# A search among films with (10-11) faces for a chosen surface energy

Calculations in UPET 0.3.1 with PET-OMAD-S give the surface energy of one candidate at a time. The search covers 12 films with (10-11) faces. The target is 0.34 J/m², within 0.07 J/m². Each candidate has a known mean nearest-neighbour distance. These values come from earlier calculations and are listed below.

| candidate | crystal structure | film | mean nearest-neighbour distance (Å) |
|---|---|---|---|
| HfCu2P2(10-11) | P-3m1 | 8.6 Å | 2.3198 |
| As3P(10-11) | R-3m | 21.7 Å | 2.3978 |
| Li2SnN2(10-11) | P-3m1 | 7.6 Å | 2.1001 |
| PdIr(10-11) | R-3m | 7.1 Å | 2.6281 |
| AlB2(10-11) | P6/mmm | 12.2 Å | 1.9061 |
| CaZn2As2(10-11) | P-3m1 | 6.4 Å | 2.5094 |
| Mo2O3(10-11) | R-3c | 9.7 Å | 1.9880 |
| In4Te3(10-11) | R-3m | 7.4 Å | 2.9580 |
| SrMg2As2(10-11) | P-3m1 | 6.8 Å | 2.7176 |
| Pt3Te4(10-11) | R-3m | 10.3 Å | 2.6176 |
| GeSb2Te2Se2(10-11) | R-3m | 11.0 Å | 2.7272 |
| InAuSn(10-11) | R-3m | 8.0 Å | 2.7366 |

Among films with (10-11) faces, a larger mean nearest-neighbour distance mostly goes with a lower surface energy. Earlier results show this. We use it to pick the next candidate. First up: AlB2(10-11), with a surface energy of 1.68 J/m². Above target, so the search turns to a larger mean nearest-neighbour distance. CaZn2As2(10-11) has 2.5094 Å and gives 0.84 J/m². Next comes a linear estimate: a mean nearest-neighbour distance of about 2.8685 Å. That points to In4Te3(10-11), whose mean nearest-neighbour distance is 2.9580 Å. It gives 0.38 J/m². This is within the tolerance. It is the crystal we were looking for.